Our goal here is a band gap of 1.914 eV for Ta2O5 (Pmm2), within 0.007 eV. We vary the biaxial strain in the (100) plane and calculate each setting with PBE in GPAW. The runs are limited to 0, +1, +2 and +3 %, and nothing in between.

The first run, at +1 %, gives 1.963 eV. We need a lower value but can't tell the direction from one run, so we check +3 %. It gives 1.854 eV. A straight line through the last two runs hits the target at about +1.9 %. The nearest setting we can use is +2 %, and it gives 1.915 eV. We now hit 1.914 eV within the tolerance, which finishes the search after three runs.